A screen of single layers for a chosen effective hole mass

Here the aim was an effective hole mass of 0.179 mₑ, within 0.030 mₑ, among 11 single layers. Each candidate was calculated in turn at the LDA level in GPAW 26.7.0. For the geometries, we relied on an earlier relaxation with PBEsol. For each candidate, the table below lists the minimum direct gap from earlier calculations.

```
candidate    minimum direct gap (eV)
GeSnSb4Se8                       0.7
W3Se2S4                          1.9
AgBiAs2Se6                       0.6
AgBiP2Se6                        1.4
GaIn2Sb3S9                       1.2
MoTe2                            1.2
Pb3SO6                           2.7
Sn3SO6                           2.3
GaIn2Sb3Se9                      0.9
AgBiSb2Se6                       0.4
MoSe2                            1.6
```

The choice of the next candidate was based on earlier results for single layers, in which a larger minimum direct gap mostly accompanies a larger effective hole mass.

Starting with AgBiP2Se6, we obtain an effective hole mass of 0.867 mₑ.

Next, AgBiSb2Se6 was chosen for its smaller minimum direct gap of 0.4 eV, since the previous value was too high. It yields 0.160 mₑ.

The search among crystals stopped here, with the sought crystal identified after two runs.